Target: a maximum zone-centre phonon frequency without LO shift of 548 cm⁻¹, within 30 cm⁻¹. Candidates: 14 crystals of space group R-3m. Method: MACE-MPA-0 in MACE 0.3.16, one candidate per run. For each candidate, the volume per atom is known from earlier calculations. The values are as follows.

| candidate | volume per atom (Å³) |
|---|---|
| Al2Fe3Mo3 | 13.4 |
| ZnPbTe2 | 29.2 |
| FeAu4 | 17.1 |
| BaAu4P2 | 21.6 |
| CrAl2B6 | 8.1 |
| ZrVH4 | 7.9 |
| Ca3ZnO4 | 13.0 |
| CdGeN2 | 16.7 |
| Cr7Mo6 | 13.7 |
| Cd2AsI | 28.0 |
| Zn2Al3InO8 | 10.7 |
| Al2Cu3Rh3 | 13.6 |
| CaAg4As2 | 20.3 |
| VSnO2 | 14.1 |

The choice follows a trend from earlier results for crystals of space group R-3m: where the volume per atom is larger, the maximum zone-centre phonon frequency without LO shift is mostly lower.

A first calculation, for Al2Cu3Rh3, gives 266 cm⁻¹. Since the value is too low, we try CrAl2B6. Its volume per atom of 8.1 Å³ is smaller. The result is 856 cm⁻¹. A straight line through the last two results puts the target at a volume per atom of about 11.0 Å³. Of the remaining candidates, Zn2Al3InO8 comes nearest, at 10.7 Å³. It gives 661 cm⁻¹. A linear estimate from the last two results points to a volume per atom near 12.2 Å³. The closest remaining candidate is Ca3ZnO4 (13.0 Å³). Its result is 536 cm⁻¹. It meets the target within the tolerance. The search ends after four runs.